**Screening of crystals of space group P2_1/c that contain selenium by lattice parameter b**

To identify which of 9 crystals of space group P2_1/c that contain selenium had a lattice parameter b of 6.37 Å within 0.07 Å, the candidates were calculated individually with PET-MAD-S 1.6 in UPET 0.3.1. The candidates are listed below together with their mean atomic mass, which was known in advance.

```json
[
  {"candidate": "ZrHfSe4", "mean atomic mass (u)": 98},
  {"candidate": "CoAuSe4", "mean atomic mass (u)": 95},
  {"candidate": "ZrSe2", "mean atomic mass (u)": 83},
  {"candidate": "HfSe2", "mean atomic mass (u)": 112},
  {"candidate": "TaSeN", "mean atomic mass (u)": 91},
  {"candidate": "SrPSe3", "mean atomic mass (u)": 71},
  {"candidate": "IrSnSe", "mean atomic mass (u)": 130},
  {"candidate": "SnPSe3", "mean atomic mass (u)": 77},
  {"candidate": "La2Se2O", "mean atomic mass (u)": 90}
]
```

Among crystals of space group P2_1/c that contain selenium, a higher mean atomic mass had been found mostly to go with a smaller lattice parameter b in earlier results. The search made use of this trend. The first candidate was ZrHfSe4, whose lattice parameter b came out as 6.61 Å. The value lay above the target, so the search moved to a higher mean atomic mass. For HfSe2, with 112 u, the calculation gave 6.56 Å. As the value exceeded the target, the next candidate was IrSnSe, whose mean atomic mass was higher at 130 u. The result was 6.37 Å. With this result the search was complete, as the crystal met the target.